To see where the volume per atom of Sb2Te2S (R3m) comes to 25.77 Å³ within 0.10 Å³, I varied the pressure and calculated each case with PBE+D3(BJ) in VASP. I can't choose the setting freely. The runs can be done at 0, 1.5, 3 and 6 GPa and at no other values.

My first run, at 0 GPa, gave 28.44 Å³. The value so far was too high. Since pressure lowers the volume per atom, I knew which side to go to, and the next run at 3 GPa gave 26.84 Å³. A linear estimate from the two latest runs gives about 5.0 GPa. The nearest available setting is 6 GPa, and there the result was 25.71 Å³. Close enough to the target, so I stopped here.